The aim here is to find the biaxial strain in the (0001) plane at which GaIn3Se3S (P3m1) has a volume per atom of 28.015 Å³, within 0.080 Å³, using PET-OMat-S+D3(BJ) calculations in UPET. Calculations can be carried out only at -1.5, 0, +1.5 and +3 %, so any answer is restricted to these settings.

The search begins with a run at 0 %. The result is 27.420 Å³. Because stretching a crystal usually gives it more volume and the current value is too low, the workflow selects +3 % as the next setting. It returns 28.511 Å³.

A linear estimate from the last two results puts the target at roughly +1.6 %, so the next run is at +1.5 %. It gives 27.970 Å³. This lies within the tolerance, so the search ends.

A complete list of the runs, in chronological order, is given below.

| strain (%) | volume per atom (Å³) |
|---|---|
| 0 | 27.420 |
| 3 | 28.511 |
| 1.5 | 27.970 |